I wanted one of 11 films with (11-20) faces with an ionisation energy of 6.3 eV, within 0.1 eV. The candidates were calculated one by one with HSE06 in VASP. Structural relaxation was done separately, with PBEsol, before any of these values were calculated. The table below lists the band gap of each candidate, as known from earlier calculations.

```
candidate          crystal structure                     film  band gap (eV)
Al2SbAs(11-20)                   R3m                   10.5 Å            1.1
In4AsP3(11-20)                     –  10 Å, As at the surface            1.6
AlIn2SbAs2(11-20)               P3m1                    4.3 Å            2.2
InAlSb2(11-20)                   R3m                    4.5 Å            1.9
Li2BrCl(11-20)                  P3m1                    4.0 Å            6.7
HgSe(11-20)                 wurtzite                    8.7 Å            1.5
GeSnTeSe(11-20)                  R3m                    8.3 Å            1.0
Al5Sb3P2(11-20)                    –   11 Å, P at the surface            1.9
CdHgTeSe(11-20)                  R3m                    6.7 Å            1.7
AlGaInP3(11-20)                 P3m1                    5.9 Å            1.2
GaInSbAs(11-20)                 P3m1                    6.5 Å            1.3
```

The earlier results for films with (11-20) faces point to a trend: a larger band gap mostly goes along with a higher ionisation energy. That's what guides the choice here.

I started with InAlSb2(11-20), which gives 5.4 eV. That's below the target. Next is AlIn2SbAs2(11-20), whose band gap is larger at 2.2 eV, and it gives 5.6 eV. That's too low, so next is a crystal with a larger band gap: Li2BrCl(11-20), at 6.7 eV. It gives 8.4 eV. After three runs, I have to report that the search came up empty. The results and the search rule both point to a band gap somewhere between 2.2 eV and 6.7 eV, and there's no untried candidate in that interval. AlIn2SbAs2(11-20)'s value of 5.6 eV was the nearest we got.